## Finding the pressure at which MnNi6Pt (P4/mmm) reaches a wanted maximum atomic spin moment

The task is to find the pressure that brings the maximum atomic spin moment of MnNi6Pt (P4/mmm) to 3.15 μB within 0.02 μB. I use PBE in FLEUR MaX-R8.1 for each run. Only the following settings can be computed: 0, 5, 10 and 20 GPa.

My first calculation is at 0 GPa, and the result is 3.24 μB. Starting from the extreme setting gave a value that is too high, so I move inward to 10 GPa. The result is 3.06 μB. From the last two points, a straight line gives roughly 5.0 GPa. The closest setting I can use is 5 GPa, and it gives 3.14 μB. I am now within the tolerance of the target and stop after three runs.